Among 8 bismuth-doped crystals, I looked for one with a substitution energy of 3.5 eV, give or take 0.2 eV. Each candidate was calculated separately with r2SCAN in the unnamed code. The table below lists the distance to the site's neighbours of each candidate, as known from earlier calculations.

| candidate | crystal structure | defect | mean distance to neighbours (Å) |
|---|---|---|---|
| SiGe | P-6m2 | Bi-doped, +0.8% biaxial strain in the (0001) plane, cell of 36 atoms | 2.67 |
| Hf3TiTe8 | – | Bi-doped, sheet, cell of 36 atoms | 2.97 |
| Mg6GaSb | Pmm2 | Bi-doped, cell of 32 atoms | 3.19 |
| Ag2GeS3 | Cmc2_1 | Bi-doped, cell of 36 atoms | 2.65 |
| V | bcc | Bi-doped, cell of 32 atoms | 2.76 |
| Ta2Nb3C5 | R-3m | Bi-doped, cell of 40 atoms | 2.36 |
| TiSi2 | Fddd | Bi-doped, cell of 36 atoms | 2.93 |
| RhSn2 | I4/mcm | Bi-doped, cell of 24 atoms | 3.27 |

For bismuth-doped crystals, earlier results suggest that those with a larger distance to the site's neighbours mostly have a lower substitution energy. That helps narrow down which candidate to try. The first calculation is for Bi-doped V. It gives 0.5 eV. The value falls short, so the search moves to a smaller distance to the site's neighbours. Bi-doped Ag2GeS3, with 2.65 Å, comes out at 1.1 eV. Too low means going to a smaller distance to the site's neighbours. For Bi-doped Ta2Nb3C5 (distance to the site's neighbours 2.36 Å) the result is 7.7 eV. After three runs, I have to report that the search came up empty. The results and the search rule both point to a distance to the site's neighbours somewhere between 2.36 Å and 2.65 Å, and there's no untried candidate in that interval. Bi-doped Ag2GeS3's value of 1.1 eV was the nearest we got.